### Tuning the mean nearest-neighbour distance of CoSi2 (fluorite) through the strain along [111] under uniaxial stress

To find the strain along [111] under uniaxial stress at which CoSi2 (fluorite) attains a mean nearest-neighbour distance of 2.290 Å, within 0.002 Å, we performed a series of LAK calculations with VASP. Since runs are possible only at -3, -2, -1 and 0 %, the answer is restricted to these values.

At 0 %, the initial run gives 2.314 Å. It is known that stretching a crystal usually moves its atoms apart. As the current result was too high, this pointed to -2 % as the next setting, and the run there gave 2.294 Å. The direction of the last step was correct, but its size was insufficient. A run further along, at -3 %, gives 2.284 Å. Between the neighbouring settings -3 % and -2 % the result passes the target of 2.290 Å, yet neither setting gives a value within the tolerance, so the search concluded without a match. The nearer result belongs to -2 % (2.294 Å), and interpolating linearly suggests the target would be met at about -2.4 %.